# Setting biaxial strain in the (001) plane to reach a given density in Na3ClO (Pm-3m)

The biaxial strain in the (001) plane giving Na3ClO (Pm-3m) a density of 2.34 g/cm³ (within 0.01 g/cm³) is sought. Each run uses LDA in the unnamed plane-wave code. Runs are available only at -2, -1, 0, +1 and +2 %.

The first calculation, at 0 %, gives 2.38 g/cm³.

The result is too high, and stretching a crystal usually lowers its density. That points to +2 %, which was run next and gives 2.30 g/cm³.

Estimate by straight line: +1.0 %. Next run at +1 %: 2.34 g/cm³.

This is within the tolerance around the target of 2.34 g/cm³, so the search ends here after three runs.